For GaInAsP (P-4m2) we are looking for the biaxial strain in the (110) plane that gives a density of 5.008 g/cm³, with a tolerance of 0.010 g/cm³. The calculations use PET-OMat-S in UPET. The list of possible settings is short: -3.6, -2.4, -1.2 and 0 %. Nothing outside that list can be run.

We begin at 0 %, which gives 4.811 g/cm³.

The value so far is too low. We know that stretching a crystal usually lowers its density, so the next setting should be on the side this points to. That is −1.2 %, and it gives 4.872 g/cm³.

A straight line through the two most recent points crosses the target at about −3.9 %. Running at the nearest setting, −3.6 %, gives 5.009 g/cm³.

That is within the tolerance of the target, so the search ends here.